**The band gap of Al2GaInS6 (R3) as a function of biaxial strain in the (11-20) plane**

For Al2GaInS6 (R3), we seek the biaxial strain in the (11-20) plane giving a band gap of 2.75 eV, with a tolerance of 0.02 eV, from HSE06@PBE calculations carried out in GPAW. The crystal structures had been relaxed with LDA before these calculations. Calculations are available only at 0, +1.2, +2.4 and +3.6 %.

The calculation at 0 %, the starting point, gives 2.80 eV. At the extreme setting the first result was too high, which leaves settings on one side only. The next run, at +2.4 %, gave 2.51 eV. Since the results at 0 % and +2.4 % bracket the target, we run at +1.2 %, between the two, and obtain 2.68 eV. Although 2.75 eV falls between the results for the adjacent settings 0 % and +1.2 %, neither lies within the tolerance. The closest result is 2.80 eV, from 0 %. A linear estimate between the two places the target at about +0.5 %.